The search looks among 11 crystals of space group P2/m that contain tellurium for one with a lattice parameter a of 7.505 Å, to within 0.020 Å. Candidates are calculated one after the other with MACE-MPA-0+D3(BJ) in MACE.

The candidates and their known mean atomic mass are as follows:

| candidate | mean atomic mass (u) |
|---|---|
| Sb4Te4SeS | 111 |
| As4Te4SeS | 92 |
| NaSbTeSe | 88 |
| Sb4Te5Se | 120 |
| Bi4Te3S3 | 131 |
| LiInBi8Te14 | 149 |
| WMoTeSe3 | 107 |
| ScSbTe3 | 110 |
| Sc4Te3Se3 | 80 |
| Bi4Te4SeS | 146 |
| BiSbTe2Se | 133 |

Among crystals of space group P2/m that contain tellurium, a higher mean atomic mass has mostly gone with a larger lattice parameter a in earlier results, and the search uses this as a guide.

The first candidate is ScSbTe3, with a lattice parameter a of 7.208 Å.

The value falls short of the target. Next is Sb4Te5Se, which has a higher mean atomic mass (120 u), and it gives 7.308 Å.

Joining the last two results with a straight line points to a mean atomic mass of roughly 140 u. Of those left, Bi4Te4SeS, at 146 u, is nearest. It gives 7.366 Å.

The result is below the target. The next candidate, LiInBi8Te14, has a higher mean atomic mass of 149 u and gives 7.502 Å.

That matches the target of 7.505 Å, and the search stops with this crystal.